### Finding a crystal with the wanted formation energy among crystals that contain bismuth

Using r2SCAN in GPAW, I went through 9 crystals that contain bismuth one at a time to find one with a formation energy of −2.643 eV/atom, allowing 0.090 eV/atom. Here is the mean atomic mass for each candidate, which was known beforehand.

| candidate | structure | mean atomic mass (u) |
|---|---|---|
| Ga2BiSe4 | P4/nnc | 95 |
| Ga2InBi2Sb | P3m1 | 132 |
| InCu3AgBi | P-6m2 | 104 |
| GeBi2Te2S2 | I-4m2 | 116 |
| Ba2PbBiO6 | C2/m | 79 |
| Si3Bi4 | P-43m | 131 |
| CuBiNF | P3m1 | 76 |
| Ca2Mg4Bi3As | P3m1 | 88 |
| Sr2TaBiO6 | P2_1/c | 66 |

In earlier results for crystals that contain bismuth, the formation energy was mostly higher when the mean atomic mass was higher, which I used to pick the next candidate.

I started with Ba2PbBiO6, which gave −1.956 eV/atom. That was too high, so I took a crystal with a lower mean atomic mass next: Sr2TaBiO6, with a mean atomic mass of 66 u. It gave −2.624 eV/atom. The result was within the tolerance, so the search among the crystals ended here after two runs.